At which thickness of a film with (010) faces does the surface energy of HfTiN (Cmmm) reach 2.723 J/m², to within 0.007 J/m²? We answer this with PBEsol calculations in VASP 6.6.1. Runs are possible only at the following settings: 3.7, 7.5, 11.2 and 15 Å.

We start at 15 Å and obtain 2.861 J/m². An extreme setting was used first, and the result was too high. The remaining candidates all lie on one side of it. Next is 11.2 Å, with a result of 2.856 J/m². Still short of the target, so we move on to 3.7 Å, which gives 2.727 J/m². This result is close enough to 2.723 J/m², so we stop here.